**Adjusting share of Ge replaced by In to reach a target distance to the site's neighbours in GeO2 (rutile)**

Goal: find the share of Ge replaced by In at which the distance to the site's neighbours of GeO2 (rutile) equals 2.1008 Å to within 0.0040 Å. Method: PET-OMat-S+D3(BJ) calculations in UPET. The available settings are 0, 6.25, 12.5 and 25 %. Values between them cannot be run.

At 12.5 %, the first run gives 2.0917 Å.

This is too low. One run does not show which direction to go, so a second run is made at 6.25 %. It gives 2.0895 Å.

Since the result moved the wrong way, we change direction and run at 25 %. The result is 2.1021 Å.

This is within the tolerance, so the search ends.

If we interpolate between the runs, the setting for exactly 2.1008 Å is about 23.44 %.